Target: a band gap of 0.76 eV, within 0.05 eV. Candidates: 11 crystals that contain arsenic. Method: HSEsol in the unnamed plane-wave code, one candidate per run. The crystal structures were relaxed beforehand with PBEsol. Candidates, with their mean atomic mass as already known:

```
candidate       structure  mean atomic mass (u)
In2AsN                R3m                  79.6
Al3Sb2As             P3m1                  66.6
In8As4P3N             R3m                  82.8
Al8As4P3N             R3m                  38.9
Ga8As4P3N             R3m                  60.3
Al3In2As3P2          Imm2                  59.7
Cd6As3P              R-3m                  93.0
Ga4In4BiSb3As4        R3m                 100.8
Ga4InAs5              R3m                  76.8
AlGa3SbAs2P            Cm                  67.3
B3AsPN               P3m1                  25.4
```

For crystals that contain arsenic, earlier results link a higher mean atomic mass to a smaller band gap in most cases. Candidates are chosen with this in mind. The first candidate is In8As4P3N. Its band gap comes out as 0.00 eV. The value is too low. The candidate Al3In2As3P2 has a lower mean atomic mass, 59.7 u, and its result is 1.51 eV. By a linear estimate, the target corresponds to a mean atomic mass of about 71.2 u. Among the remaining crystals, AlGa3SbAs2P at 67.3 u is closest. It gives 1.14 eV. A straight line through the last two results puts the target at a mean atomic mass of about 75.1 u. Of the remaining candidates, Ga4InAs5 comes nearest (76.8 u) and gives 0.76 eV. This matches 0.76 eV within the tolerance. The search ends here.